For GaInN2 (Pmc2_1), the strain along [010] under uniaxial stress is sought at which the band gap equals 0.600 eV to within 0.006 eV. The runs were made in GPAW with PBE. Prior to these calculations, all structures were relaxed with PBEsol. The choice of setting is confined to -1.5, -0.75, 0, +0.75 and +1.5 %, as runs cannot be performed anywhere else.

A first run was made at +0.75 %, giving 0.545 eV.

The result is too low. Since one run does not show which way to go, a second run was made at 0 %, giving 0.573 eV.

A linear estimate from the last two runs places the target near −0.72 %. The closest available setting is −0.75 %, where 0.600 eV was obtained.

The result lies within the tolerance of the target, and no further runs are made. In total, three runs were required.

The table below lists every run described above, in chronological order.

| strain (%) | band gap (eV) |
|---|---|
| 0.75 | 0.545 |
| 0 | 0.573 |
| −0.75 | 0.600 |